Calculations with PBEsol in Quantum ESPRESSO were used to find the biaxial strain in the (001) plane at which the band gap of ScGa2InO6 (Cm) came to 2.07 eV, to within 0.02 eV. Runs were available for 0, +1, +2 and +3 %, and only for these.

Starting at 0 %, the calculation returned 2.28 eV. The value from the first run was too high. That run had used an extreme setting, so all remaining settings lay on one side of it, and +2 % came next, giving 2.06 eV. This was within the tolerance, and the search ended after two runs. An interpolation between the runs placed exactly 2.07 eV near +1.91 %.